We now ask at which share of P replaced by As the volume per atom of CdGeP2 (I-42d) reaches 25.29 Å³, to within 0.10 Å³, and we answer this with calculations using HSE06 in the unnamed plane-wave code. In answering this, we are restricted to the settings at which a run can be made, namely 0, 25, 50, 75 and 100 %.

At 25 %, the first calculation gives a value of 23.16 Å³. That lies below the target. With only one run we do not yet know which way to move, so we add a run at 50 %, which yields 23.86 Å³. Going on in the same direction, to 75 %, because the last step did not go far enough, we obtain 24.58 Å³. The straight line through the two most recent runs crosses the target at about 100 %. Taking the closest available setting, 100 %, we find 25.33 Å³. Since this is within the tolerance of the target, the search ends at this point.